Which of the crystals that contain nickel meets a target formation energy

To find a formation energy of −0.42 eV/atom, within 0.02 eV/atom, among 10 crystals that contain nickel, we evaluate the candidates one at a time with PBE in VASP 6.6.1. Earlier calculations supply the mean nearest-neighbour distance for all candidates, and the table below lists them.

| candidate | mean nearest-neighbour distance (Å) |
|---|---|
| NiPtSiGe (Pmc2_1) | 2.3637 |
| Nb4NiSi (P4/mcc) | 2.5795 |
| FeNi (P2/m) | 2.4927 |
| NaLiNi2O4 (C2/m) | 1.9868 |
| CdNi2Pb (P-6m2) | 2.6660 |
| Fe5Ni (P-3m1) | 2.5252 |
| In2Ni (I4/mmm) | 2.7596 |
| V8CoNi3 (Pm-3m) | 2.3997 |
| NiCuRh4S8 (F-43m) | 2.2827 |
| CoNiPt2Si8 (R3m) | 2.3668 |

The choice follows a trend from earlier results for crystals that contain nickel: those with a larger mean nearest-neighbour distance mostly have a higher formation energy.

The first candidate is NaLiNi2O4, and its formation energy is −1.20 eV/atom.

That is too low, so the next candidate has a larger mean nearest-neighbour distance: CoNiPt2Si8, at 2.3668 Å. It gives −0.41 eV/atom.

The search therefore ends with this crystal, after two runs.